I searched 11 crystals of space group I-42d for a band gap of 2.477 eV, allowing 0.100 eV. The calculations were made with AM05 in VASP 6.6.1, one candidate after another.

As a starting point, here are the formation energies of the candidates from earlier calculations.

```
candidate,formation energy (eV/atom)
CaSiAs2,-0.55
Ga2GeS,-0.27
SiPbAs2,0.04
SiSnAs2,0.09
CdPbAs2,0.05
MgSiAs2,-0.28
CdSiAs2,-0.11
GaAgTe2,-0.25
CdGeAs2,-0.07
LiAlTe2,-0.65
LiAlSe2,-1.04
```

In earlier results for crystals of space group I-42d, the formation energies and band gaps mostly move in opposite directions, a higher formation energy going with a smaller band gap. I used this when choosing among the candidates.

Starting with LiAlSe2, I obtained a band gap of 3.063 eV. This value is too high. A higher formation energy was called for, so I chose LiAlTe2, at -0.65 eV/atom, which gave 2.411 eV. This is the crystal I was looking for, so the search ends here.